**Selecting crystals that contain zinc by minimum direct gap**

Target: a minimum direct gap of 2.454 eV (within 0.100 eV) among 10 crystals that contain zinc. Candidates are calculated one at a time with GLLB-SC using GPAW 26.7.0. All crystal structures are those relaxed with PBEsol before the present runs. The mean atomic mass is already known for each candidate:

```
candidate        mean atomic mass (u)
ZnSnN2 (Pna2_1)                 53.03
ZnSiN2 (R-3m)                   30.37
Zn3CdTe4 (Cm)                  102.37
Zn2TeSe (P-4m2)                 84.33
MgZnO2 (R-3m)                   30.42
ZnCd3Te4 (P3m1)                114.13
ZnBeTe2 (P3m1)                  82.40
MgZn3S4 (Pm)                    43.59
ZnP2 (P4_32_12)                 42.44
BaZnTeSe (R3m)                 102.32
```

Earlier results for crystals that contain zinc show that those with a higher mean atomic mass mostly have a smaller minimum direct gap. This trend guides the choice of candidates, and it applies only to crystals that contain zinc.

The first candidate is ZnSiN2, with a minimum direct gap of 4.449 eV. Too high: the search moves to a higher mean atomic mass, choosing Zn2TeSe (84.33 u). The result is 1.793 eV. The result falls short of the target. Next is ZnSnN2, whose mean atomic mass is lower at 53.03 u, and it gives 0.886 eV. Contrary to the rule of thumb, ZnSnN2 moves the result away from the target, which shows that the mean atomic mass is not the only factor. The search continues. The next candidate, ZnP2, has a lower mean atomic mass of 42.44 u and gives 2.498 eV. With this result the crystal meets the target of 2.454 eV, after four runs in all.